**Minimum optical phonon frequency of LaPb3 (Cu3Au type) as a function of pressure**

At which pressure does the minimum optical phonon frequency of LaPb3 (Cu3Au type) come to 56.58 cm⁻¹, within 1.00 cm⁻¹? The question is addressed by calculations with PET-OMAD-S, carried out in UPET. Because the runs were restricted to 0, 2, 4 and 8 GPa, intermediate settings are not considered here.

The search begins at 0 GPa, where the result is 50.79 cm⁻¹. Because the opening run at the extreme end of the range already produced a value below the target, the search could move in one direction only. At 2 GPa the result was 56.76 cm⁻¹. The result is close enough to the target value of 56.58 cm⁻¹, so the search ends after two runs. Between the runs, interpolation gives about 1.94 GPa as the setting for exactly 56.58 cm⁻¹.